Among 10 crystals of three elements, a crystal with a density of 4.441 g/cm³ ± 0.400 g/cm³ is sought. Candidates are calculated one by one with PET-MAD-S 1.6 in UPET.

Known mean atomic mass of the candidates:

| candidate | structure | mean atomic mass (u) |
|---|---|---|
| Lu3ScAg4 | Im-3m | 125.2 |
| Ta3Ru5B2 | P4/mbm | 107.0 |
| Au4SnSb | R3 | 171.4 |
| BaSr3Pb4 | Cm | 153.6 |
| Cs2HgO2 | I4/mmm | 99.7 |
| Ti2Nb3Mo3 | Pmm2 | 82.8 |
| Cs2ZrF6 | P-3m1 | 52.3 |
| K2PbBr6 | P4/mnc | 85.0 |
| SiSn2Pb | P-4m2 | 118.2 |
| Zr5CuPb3 | P6_3/mcm | 126.8 |

For crystals of three elements, earlier results indicate that the density is mostly higher when the mean atomic mass is higher. This is used to select candidates.

1. Cs2HgO2 is taken first. Result: 5.815 g/cm³.
2. Too high. Moving to a lower mean atomic mass, K2PbBr6 (85.0 u) is calculated next and gives 4.142 g/cm³.

This meets the target within the tolerance, and the search among the crystals ends here.